Matching a set band gap within a group of crystals of space group I-4m2 that contain nitrogen

Calculations with r2SCAN in VASP search 11 crystals of space group I-4m2 that contain nitrogen for a band gap of 3.752 eV, within 0.100 eV. One candidate is calculated at a time. All structures were first relaxed with PBEsol. The values were then calculated on these structures. The table lists the candidates with their known mean atomic mass.

```
candidate,mean atomic mass (u)
AlB2PN2,17.93
Ga3As2N,62.17
Al3As2N,40.80
AlB2N3,15.10
Sc5Al2InN8,31.60
AlIn2N3,49.77
In3As2N,84.72
LiNb2InN4,45.45
Al3Ga2As4N,53.41
Ti4CN,36.25
ScAl2N3,23.49
```

The search was guided by earlier results for crystals of space group I-4m2 that contain nitrogen. In these, the band gap is mostly smaller where the mean atomic mass is higher. Al3Ga2As4N is calculated first. Its band gap comes out as 0.855 eV. This lies below the target. A lower mean atomic mass is needed. AlB2N3 has 15.10 u and gives 3.749 eV. This crystal is the one sought. The search needed two runs in total.